Among 13 crystals that contain silver, one with a maximum zone-centre phonon frequency without LO shift of 185.67 cm⁻¹, within 20.00 cm⁻¹, is sought. Calculations with PBEsol in VASP are run one candidate at a time. For each candidate, the known mean atomic mass is shown in the table.

| candidate | mean atomic mass (u) |
|---|---|
| AgAuSn2 (P-3m1) | 136 |
| Ag2Ru (antifluorite) | 106 |
| NaAgO2 (C2/m) | 41 |
| AlCuAgIr (P3m1) | 98 |
| AgTe (zinc blende) | 118 |
| ScAg2SbS4 (P2/m) | 64 |
| Ni3Ag (Cmmm) | 71 |
| AgBiSe2 (R-3m) | 119 |
| InAg (P-3m1) | 111 |
| ScAgS2 (P3m1) | 54 |
| Ag4I2O (I4/mmm) | 100 |
| TaAgO3 (R-3c) | 67 |
| AgGaS2 (I-42d) | 60 |

Earlier results for crystals that contain silver show a trend. Those with a higher mean atomic mass mostly have a lower maximum zone-centre phonon frequency without LO shift. We use this to guide the choice.

1. The search begins with AgTe. Its maximum zone-centre phonon frequency without LO shift is 147.51 cm⁻¹.
2. Too low. A crystal with a lower mean atomic mass is next. InAg has 111 u and gives 159.96 cm⁻¹.
3. A straight line through the last two results puts the target at a mean atomic mass of about 97 u. Of the candidates left, AlCuAgIr comes nearest, with 98 u. It gives 379.18 cm⁻¹.
4. Joining the last two results by a straight line points to a mean atomic mass near 109 u. Ag2Ru is nearest among those left, with 106 u, and gives 191.66 cm⁻¹.

The result is close enough to the target of 185.67 cm⁻¹. This crystal is the answer, found after four runs.